Biaxial strain in the (10-10) plane and the strain normal to the plane of Ta6CN2 (P312)

This section asks one question. What biaxial strain in the (10-10) plane gives Ta6CN2 (P312) a strain normal to the plane of 1.18 %, within 0.10 %? Runs with PBE in VASP 6.6.1 settle it. The calculations can be done at -1.6, -0.8, +0.8 and +1.6 % only.

First, a run at -0.8 %. It gives 0.59 %. The value so far is too low. It is known that a crystal that is stretched in a plane usually gets thinner across it. The next run therefore used -1.6 % and gave 1.22 %. This meets the target of 1.18 % within the tolerance. The search ends after two runs. Between the runs, the value should equal 1.18 % at about -1.549 %.